**Which of the crystals that contain potassium comes closest to the wanted minimum direct gap**

We want to find, among 12 crystals that contain potassium, one whose minimum direct gap is 4.92 eV to within 0.20 eV. Each candidate is calculated in turn with HSE06@PBE in GPAW 26.7.0. The crystal structures used here had been relaxed beforehand with PBE.

For guidance, the table below gives the known mean atomic mass of each candidate.

\begin{tabular}{lr}
\hline
candidate & mean atomic mass (u) \\
\hline
KSbS2 (C2/c) & 56.2 \\
K2NaCl3 (I4/mmm) & 34.6 \\
K2PtC2 (P-3m1) & 59.5 \\
K2NaCl3 (P-3m1) & 34.6 \\
K3SbS4 (Cmc2\_1) & 45.9 \\
KCa4AsO3 (P-6m2) & 35.8 \\
KAuSeO6 (P312) & 45.7 \\
K4P3Cl3 (Cm) & 35.6 \\
KAuF4 (I4/mcm) & 52.0 \\
KLiHI (P4mm) & 43.5 \\
K6CdTe4 (P6\_3mc) & 77.9 \\
K2Li3GaO4 (P2\_1/c) & 23.3 \\
\hline
\end{tabular}

Earlier results for crystals that contain potassium show that those with a higher mean atomic mass mostly have a smaller minimum direct gap, and this guides which candidate to try next.

For KSbS2, the first candidate, the calculation yields 2.40 eV. Below target. The next choice is K2NaCl3 (I4/mmm), with a lower mean atomic mass of 34.6 u. Its result is 6.15 eV. A straight line through the last two results puts the target at a mean atomic mass of about 41.7 u. Of the remaining candidates, KLiHI comes nearest with 43.5 u, and it gives 4.79 eV. With this result the search is complete, as this crystal is the one we set out to find.